Calculations with PBEsol in GPAW are used to find which of 11 crystals of three elements reaches a Drude plasma energy of 6.114 eV, within 0.070 eV. We go through the candidates one by one. For every candidate, the Fermi velocity is already known from earlier calculations. Here they are.

```
candidate              mean Fermi velocity (×10⁵ m/s)
NbWC (P3m1)                                      6.38
Ga2PtRh (P4/mmm)                                 5.50
Li2MgPb (Heusler)                                8.64
TiNbAl2 (Heusler)                                3.29
HfTaC2 (P4/mmm)                                  7.98
Hf2CN (R3m)                                      5.28
Li2InRh (F-43m)                                  7.55
TaReW2 (F-43m)                                   4.95
TiRuSb (half-Heusler)                            2.31
TaRuGe (P-6m2)                                   5.83
Al2PtMo (P4/mmm)                                 3.56
```

In earlier results for crystals of three elements, crystals with a higher Fermi velocity mostly show a higher Drude plasma energy. The choice of candidate follows this trend.

We begin with TiRuSb. Its Drude plasma energy comes out as 3.730 eV. Too low. To bring the value up, we move to a higher Fermi velocity. The next candidate is HfTaC2 with 7.98 ×10⁵ m/s, and it gives 6.558 eV. A linear estimate from the last two results points to a Fermi velocity of about 7.09 ×10⁵ m/s. Among the remaining crystals, Li2InRh is closest at 7.55 ×10⁵ m/s, and it yields 6.090 eV. This crystal meets the target of 6.114 eV. The search took three runs.